### A search for a given formation energy among crystals that contain cadmium

Task: among 12 crystals that contain cadmium, find one with a formation energy of -0.7222 eV/atom, within 0.0400 eV/atom. Each candidate is calculated separately with PBE in Quantum ESPRESSO.

Each candidate's mean atomic mass is given below. It does not need to be calculated:

\begin{tabular}{lrr}
\hline
candidate & structure & mean atomic mass (u) \\
\hline
CdW6SiSe6 & P-6 & 123 \\
CdPbS2 & Pmn2\_1 & 96 \\
Sc2CdSi2O8 & P-3c1 & 30 \\
Be3Cd3Se5S & P3m1 & 66 \\
Cd3Se2S & Cm & 88 \\
Be4CdTeS4 & R3m & 40 \\
SrCd4PbO6 & Cmmm & 70 \\
Cd2HgO3 & Cm & 79 \\
CdSnTeSe & P4/mmm & 109 \\
Mg3Cd4Te6Se & R3m & 98 \\
ZnCdGeS4 & Imma & 54 \\
Cd2BiBr & P-6m2 & 128 \\
\hline
\end{tabular}

In earlier results for crystals that contain cadmium, crystals with a higher mean atomic mass mostly show a higher formation energy. That is the rule used here to select candidates. We start with CdSnTeSe. Its formation energy comes out as -0.3600 eV/atom. Since the result is too high, we pick a crystal with a lower mean atomic mass, namely Cd3Se2S (88 u), and get -0.6220 eV/atom. Drawing a straight line through the last two results gives a mean atomic mass of about 80 u. The closest remaining candidate is Cd2HgO3, at 79 u, which gives -0.7120 eV/atom. That is within the tolerance, so this crystal is the answer, found after three runs.